We used VASP 6.6.1 with LDA to work out which biaxial strain in the (0001) plane gave Ti2CN (R-3m) a volume per atom of 9.702 Å³, allowing 0.010 Å³ either way. Only the settings 0, +0.75, +1.5 and +2.25 % are admissible for the calculations.

We started at 0 % and got 9.400 Å³. At this point the value was too low. We knew that stretching a crystal usually gives it more volume, so we moved to +0.75 %, which gave 9.500 Å³. The linear estimate from the last two runs put the target at about +2.27 %, so we went to +2.25 %, the nearest available setting. That gave 9.699 Å³. That met the target. At +2.25 % we had 9.699 Å³, close enough to 9.702 Å³, after three runs.